This search looked for the biaxial strain in the (10-10) plane that brought the mean nearest-neighbour distance of Ta4CrC5 (R-3m) to 2.1926 Å, with a tolerance of 0.0010 Å, using PET-OMat-S in UPET. Calculations could be carried out only at -1.5, -1, -0.5 and 0 %.

The search began at -0.5 %, which gave 2.1849 Å.

At this point the result was too low. It is known that stretching a crystal usually moves its atoms apart. The search therefore moved to 0 %, which gave 2.1921 Å.

The result lay close enough to the target of 2.1926 Å, so the search stopped here.